# Setting the pressure to match a wanted change in volume per atom for Cs2TiCl6 (Fm-3m)

Goal of this workflow: a change in volume per atom of −8.6 % (within 0.6 %) for Cs2TiCl6 (Fm-3m), reached by adjusting the pressure. Each run is a PBEsol calculation in VASP 6.6.1. The set of settings that can be run is fixed to 1.5, 3, 4.5 and 6 GPa.

We start at 4.5 GPa and get −17.7 %.

Since the result falls short and a single run shows no direction, we check 3 GPa as well. There the value is −14.0 %.

Drawing a straight line through the last two points puts the target near 0.8 GPa. We run at 1.5 GPa, the closest setting we can use, and get −8.8 %.

Since the value is within the tolerance, the workflow stops at this point.

The table below lists every run described above, in the order they were carried out.

| pressure (GPa) | change in volume (%) |
|---|---|
| 4.5 | −17.7 |
| 3 | −14.0 |
| 1.5 | −8.8 |